We searched for the pressure that brought the Fermi velocity of Ni3Sn (Fm-3m) to 4.754 ×10⁵ m/s, within 0.020 ×10⁵ m/s, using LDA calculations in SIESTA. All structures used here had first been relaxed with r2SCAN. Runs could be carried out only at 0, 4, 8 and 16 GPa.

The search began with a run at 0 GPa and a result of 4.635 ×10⁵ m/s. The first result, obtained at the end of the available range, was too low. Only one direction was left to search, and 4 GPa was tried next. It gave 4.754 ×10⁵ m/s. With this result inside the tolerance, the search was complete after two runs.